# A screen of crystals that contain selenium by band gap

Among 9 crystals that contain selenium, the question is which has a band gap of 1.749 eV, within 0.080 eV. To answer it, candidates are calculated in turn with GAM in VASP. The crystal structures were relaxed beforehand with r2SCAN+rVV10, a different method from the one used for the values here.

Each candidate's mean atomic mass is known from the start and appears in the following table.

| candidate | mean atomic mass (u) |
|---|---|
| Se2C (rutile) | 56.7 |
| Ge2SeS (Pmc2_1) | 64.1 |
| Pb2SeS (P4mm) | 131.4 |
| Se2C (P4_2/mnm) | 56.7 |
| SnSe (Pnma) | 98.8 |
| WMo2Te2Se2S2 (P3m1) | 94.8 |
| Se2C (CdI2 type) | 56.7 |
| Se2C (Pbcn) | 56.7 |
| Sn2SeS (Pmc2_1) | 87.1 |

Earlier data on crystals that contain selenium show a tendency that helps here. Those with a higher mean atomic mass mostly have a smaller band gap, and the next candidate is chosen accordingly.

The first calculation, for Pb2SeS, gives a band gap of 0.500 eV. The result falls short, and the next choice is Sn2SeS, whose mean atomic mass of 87.1 u is lower. It yields 0.625 eV. Since the result lies below the target, we turn to a crystal with a lower mean atomic mass. This is Se2C (P4_2/mnm), at 56.7 u, and it gives 1.783 eV. The search ends with Se2C (P4_2/mnm), whose value of 1.783 eV meets the target of 1.749 eV. It took three runs.